The aim is to find the pressure at which the mean nearest-neighbour distance of Ce3ZrO8 (C2/m) reaches 2.198 Å, within 0.003 Å. This is determined by a series of PBEsol calculations in VASP. Within this study, a crystal can be evaluated at 0, 5, 10 and 20 GPa only.

At 0 GPa, the initial calculation yields 2.254 Å. The result up to this point is too high. Given that pressure usually brings the atoms closer together, the setting 5 GPa is examined next. It gives 2.239 Å. Drawing a straight line through the two most recent points, one expects the target at roughly 18.7 GPa. The run at 20 GPa, the nearest available setting, gives 2.199 Å. This value satisfies the tolerance, and the search therefore ends.